Using SIESTA with PBE, we look for the share of Mo replaced by Ta at which the density of WMo (Ama2) comes to 15.423 g/cm³, to within 0.100 g/cm³. At settings other than 0, 25, 50, 75 and 100 %, no runs can be done.

A first calculation at 75 % returns 16.585 g/cm³. One point cannot show which way lowers the value, so a second run is made at 100 %: 17.288 g/cm³. Following a straight line through the last two runs leads to about 34 %. At 25 %, nearest to that, the result is 15.093 g/cm³. With the target between the values at 25 % and 75 %, the next run at 50 % gives 15.832 g/cm³. The search ends without a match. Results for 25 % and 50 %, which are neighbours among the available settings, lie on either side of 15.423 g/cm³, yet both fall outside the tolerance. The nearer one is 25 %, with 15.093 g/cm³. Linear interpolation puts the target at roughly 36 %.

For reference, every run from the steps above is collected here, in order.

| share replaced (%) | density (g/cm³) |
|---|---|
| 75 | 16.585 |
| 100 | 17.288 |
| 25 | 15.093 |
| 50 | 15.832 |